### Pt (fcc): adjusting share of Pt replaced by Au to obtain a required volume per atom

The volume per atom of Pt (fcc) is to be brought to 16.15 Å³, within 0.09 Å³, by adjusting the share of Pt replaced by Au. All runs use LDA in VASP. Results can be obtained at 0, 12.5, 50, 75 and 100 %. Intermediate or additional settings are not available.

A first calculation is made at 0 %, with the result 14.85 Å³. An extreme setting was used for the first run, and the resulting value fell short of the target. The remaining settings all lie on one side of it. Of these, 50 % came next and gave 15.70 Å³.

The straight line through the previous two results meets the target at about 76 %. Taking the nearest available setting, 75 %, the value obtained is 16.17 Å³. The value is sufficiently close to the target of 16.15 Å³, and the search is complete after three runs.